At which volume per atom does the pressure of Zr (Pm-3m) reach 12 GPa, within 1 GPa? Calculations with PBEsol in VASP answer this. Keep in mind that the crystal can be computed at 19.908, 20.679, 21.619, 22.559, 23.7 and 26.319 Å³ only.

The search begins with a run at 21.619 Å³, which gives 7 GPa.

The value so far is too low. Since a smaller volume means a higher pressure, the next setting to try is 20.679 Å³, which gives 12 GPa.

This is within the tolerance of the target, so the search ends here.